## Finding a target band gap among crystals that contain barium

Here is how I searched the 14 crystals that contain barium for one with a band gap of 1.39 eV, to within 0.10 eV. Each band gap was calculated separately with WC in SIESTA. I should add that the structures used here had already been relaxed with r2SCAN.

The mean atomic mass, which did not need calculating, is given for each candidate in the table below.

\begin{tabular}{lrr}
\hline
candidate & structure & mean atomic mass (u) \\
\hline
BaSrZrHfO6 & P4mm & 59.07 \\
Ba2TiSnO6 & Fm-3m & 53.72 \\
BaRh2As2 & I4/mmm & 98.60 \\
Ba2SrTi3O9 & Pm & 43.32 \\
BaCaZr2O6 & P4/mmm & 45.59 \\
BaTa2PbO6 & P4/mmm & 80.24 \\
Ba3HfTi2O9 & Pmm2 & 55.35 \\
BaSrHf2O6 & Fm-3m & 67.79 \\
Ba3WO6 & R-3 & 69.18 \\
Ba2YNbO6 & Fm-3m & 55.25 \\
Ba2N & R-3m & 96.22 \\
Ba3Ta2NiO9 & P-3m1 & 65.10 \\
Ba2ZrSnO6 & P4/mmm & 58.06 \\
BaZn3Ga & I4mm & 80.64 \\
\hline
\end{tabular}

For crystals that contain barium, earlier results show the mean atomic mass and band gap mostly move in opposite directions: where the mean atomic mass is higher, the band gap is mostly smaller. That guided the choice.

To begin with I took BaTa2PbO6, which gave 0.00 eV. That is too low, so next I took a crystal with a lower mean atomic mass: Ba3Ta2NiO9, whose mean atomic mass is 65.10 u. It gave 1.40 eV. That makes this crystal the one being looked for, and the search stops here.